At which biaxial strain in the (0001) plane does the density of AuGe2SbTe5 (P3m1) come to 7.318 g/cm³, within 0.010 g/cm³? This is found out here by a series of calculations with rev-vdW-DF2, carried out in Quantum ESPRESSO. It should be kept in mind that runs are possible at -2, -1, 0, +1 and +2 % and at no other settings.

At -2 %, the first run gives 7.464 g/cm³. A value that is too high has been obtained. As stretching a crystal usually lowers its density, the next run is made at -1 %. This run yields 7.425 g/cm³. A straight line through the last two runs reaches the target at about +1.7 %. The nearest setting available is +2 %, where 7.267 g/cm³ is obtained. By a linear estimate through the last two points, about +1.0 % would be needed. The run is therefore made at +1 %, the nearest available setting, and gives 7.321 g/cm³. The difference from the target, 7.318 g/cm³, is now within the tolerance, so the search can be ended.